A hunt through crystals of space group I4_1/a for a given refractive index

Among 13 crystals of space group I4_1/a, we search for one with a refractive index of 2.18, within 0.02, calculating each candidate in turn with PBEsol in the unnamed plane-wave code. The table below shows the band gap of every candidate, taken from earlier calculations.

```
candidate  band gap (eV)
ScVO4                2.4
YVO4                 2.8
Li4HN                1.9
MgMoO4               2.4
BaWS4                1.4
Li4PH                1.1
LuNbO4               3.7
LuSbO4               2.2
ZrHfO4               4.3
BaWO4                4.7
HfTiO4               3.3
LaNbO4               4.1
Li4AsH               0.9
```

For crystals of space group I4_1/a, earlier results link the two properties in opposite directions: where the band gap is larger, the refractive index is mostly lower. That pattern steers the search. First up is BaWS4, yielding 2.48. To bring the value down, we try HfTiO4, with a band gap of 3.3 eV, which is larger. It returns 2.42. That is too high, so we pick a crystal with a larger band gap: BaWO4, with 4.7 eV. It gives 1.88. To raise the value, we try LuNbO4, with a band gap of 3.7 eV, which is smaller. It returns 2.25. A linear estimate places the target at a band gap of about 3.9 eV. The candidate nearest to that is LaNbO4, at 4.1 eV, and it gives 2.18. That matches the target of 2.18, and the search ends after five runs.